## The minimum optical phonon frequency of crystals of space group I-4m2 compared with a target value

We look for a crystal with a minimum optical phonon frequency of 68 cm⁻¹, allowing 2 cm⁻¹, among 11 crystals of space group I-4m2. One candidate at a time is calculated with PBEsol in SIESTA 5.4.2. The following table collects the bulk modulus of the candidates from earlier calculations.

```
candidate   bulk modulus (GPa)
Mg2Cd3TeS4               53.70
Sn4Pb                    39.19
Si9Sn                    85.92
SrZnAu5                 119.66
AlGa2Sb3                 52.80
In5As2N3                 86.03
In2BSb3                  54.40
NiCu2Ag                 166.48
Zn2Cd3TeS4               63.54
In3As2P                  59.56
In3AsP2                  62.08
```

To choose among the candidates, we use what earlier results for crystals of space group I-4m2 show: a higher bulk modulus mostly comes with a higher minimum optical phonon frequency.

We begin with In3As2P. Its minimum optical phonon frequency comes out as 49 cm⁻¹. Because this is too low, we try Si9Sn, which has a higher bulk modulus (85.92 GPa), and obtain 68 cm⁻¹. With this result the search is complete, and this is the crystal that was looked for.